Among 12 point defects in crystals that contain mercury, one with a maximum gap near the Fermi level of 0.36 eV, within 0.04 eV, was sought by calculating candidates in sequence with VASP and PBE.

The table below lists the distance to the site's neighbours of each candidate, taken from earlier calculations.

| candidate | crystal structure | defect | mean distance to neighbours (Å) |
|---|---|---|---|
| MnHgTe2 | P-4m2 | In-doped, cell of 32 atoms | 2.891 |
| Mg2Hg2Te3Se | Pmm2 | 8.33% Sb | 2.779 |
| HgWTeO6 | P-42_1m | V-doped, cell of 36 atoms | 1.835 |
| Cd3HgSe2S2 | Pm | Ga-doped, cell of 32 atoms | 2.403 |
| Zn2Cd2HgS5 | R3m | Se-doped, cell of 30 atoms | 2.570 |
| HgSO4 | – | Au-doped, sheet, cell of 24 atoms | 2.326 |
| HgSb2O6 | P-31m | P-doped, cell of 27 atoms | 1.751 |
| MgHgSe2 | P-4m2 | S-doped, cell of 32 atoms | 2.554 |
| HgCdTe2 | P-4m2 | Bi-doped, cell of 32 atoms | 3.067 |
| ZnHgS2 | P3m1 | Sb-doped, cell of 36 atoms | 2.686 |
| HgTe | P3_221 | Zn-doped, cell of 24 atoms | 2.660 |
| CsHgF3 | cubic perovskite | Ca-doped, cell of 35 atoms | 2.276 |

For point defects in crystals that contain mercury, earlier results indicate that the maximum gap near the Fermi level is mostly smaller where the distance to the site's neighbours is larger. I chose the candidates accordingly.

A first calculation for P-doped HgSb2O6 gave 0.59 eV. This is too high, so I turned to a crystal with a larger distance to the site's neighbours: V-doped HgWTeO6, whose distance to the site's neighbours is 1.835 Å. It gave 1.81 eV. Against expectation, V-doped HgWTeO6 moved the value away from the target, and the distance to the site's neighbours is therefore not the whole story. As the result was above the target, the next candidate needed a larger distance to the site's neighbours. In-doped MnHgTe2, with 2.891 Å, gave 0.56 eV. I estimated the required distance to the site's neighbours at about 3.060 Å with a straight line through the last two points. Bi-doped HgCdTe2, at 3.067 Å, was the closest match left and gave 0.36 eV. Its value matches the target of 0.36 eV within the tolerance, so this is the crystal I was looking for.